Goal: a surface energy of 0.633 J/m², within 0.050 J/m², among 9 films with (100) faces. Candidates are run singly with r2SCAN in VASP. The candidates and their mean nearest-neighbour distances, from earlier calculations:

| candidate | crystal structure | film | mean nearest-neighbour distance (Å) |
|---|---|---|---|
| NiSi(100) | Pmmn | 8.8 Å | 2.29 |
| ZrSeO(100) | P4/nmm | 9.1 Å | 2.36 |
| In3SbAs2(100) | I-4m2 | 4.4 Å | 2.63 |
| BaZrS3(100) | Pnma | 10.6 Å | 2.61 |
| AlIn2SbAs2(100) | Imm2 | 4.4 Å | 2.54 |
| NiCu5(100) | C2/m | 15.0 Å | 2.47 |
| SnPbTeS(100) | Pmmn | 6.5 Å | 2.85 |
| TaNO(100) | P2_1/c | 14.7 Å | 2.00 |
| ZnSn2O3(100) | C2/m | 13.3 Å | 2.07 |

For films with (100) faces, earlier results link a larger mean nearest-neighbour distance to a lower surface energy in most cases. This trend guides which candidate comes next.

Starting with ZrSeO(100), the calculated surface energy is 0.999 J/m². NiCu5(100) follows, chosen for its larger mean nearest-neighbour distance of 2.47 Å. Result: 1.823 J/m². For NiCu5(100), the result departs from the target despite its mean nearest-neighbour distance. The search goes on. To bring the value down, In3SbAs2(100) (mean nearest-neighbour distance 2.63 Å, so larger) is tried: 0.427 J/m². The last two results, joined by a straight line, point to a mean nearest-neighbour distance of about 2.61 Å. Next is BaZrS3(100) (2.61 Å): 0.607 J/m². That meets the target within the tolerance. This crystal is the one sought, and the search ends here.